## Setting pressure so that SiGe5 (P3m1) has the wanted maximum zone-centre phonon frequency without LO shift

Target: a maximum zone-centre phonon frequency without LO shift of 431.4 cm⁻¹ for SiGe5 (P3m1), with a tolerance of 0.5 cm⁻¹. The setting to vary is the pressure, and the calculations use Tersoff in LAMMPS 22 Jul 2025. The settings available for the runs are 0, 0.5, 1 and 1.5 GPa, and no others.

We start at 0 GPa and get 425.0 cm⁻¹. The value from the first run, made at the extreme setting, is too low. With only one direction left, we take 1 GPa next. The result is 431.7 cm⁻¹. That is within the tolerance, and the search ends after two runs. If exactly 431.4 cm⁻¹ were needed, interpolation between the runs points to about 0.955 GPa.